At which strain along [1-100] under uniaxial stress does the volume per atom of MoS2 (P6_3/mmc) equal 17.86 Å³, within 0.02 Å³? Calculations with r2SCAN+D3(BJ) in VASP 6.6.1 settle it. The search is limited to -3, -2, -1 and 0 %. Runs cannot be made at any other setting.

A first calculation at -1 % gives 17.75 Å³. So far the result is too low. Since stretching a crystal usually gives it more volume, the search moves to 0 %. That run gives 17.86 Å³. The target is met. The search ends here, after two runs.